Selection of a crystal by mean nearest-neighbour distance among crystals that contain phosphorus

Target: a mean nearest-neighbour distance of 3.16 Å, within 0.05 Å. Candidates: 11 crystals that contain phosphorus. Method: PBEsol in VASP, one candidate per run.

The mean atomic mass of each candidate is already known and is listed below.

```
candidate	structure	mean atomic mass (u)
Li4P3C2N	Amm2	16
BaAgP	P6_3/mmc	92
Al4In4Sb3AsP4	Cm	71
HfP2S6	Fdd2	48
Ga2AsP	P-4m2	61
In7P	P-6m2	104
Li6AsPO8	Pm	17
Ni3Si5P	P3m1	39
Al2Ga3As3P2	Cm	55
La4PSe3	Pm-3m	103
Na3Cu3P2	Pmmm	40
```

Among crystals that contain phosphorus, a higher mean atomic mass has mostly been found together with a larger mean nearest-neighbour distance in earlier results. This trend is used to select candidates.

First run: Li6AsPO8, with a mean nearest-neighbour distance of 1.75 Å.

The result falls short of the target. The next candidate has a higher mean atomic mass: In7P (104 u), which gives 3.19 Å.

This meets the target of 3.16 Å, so the search ends with this crystal after two runs.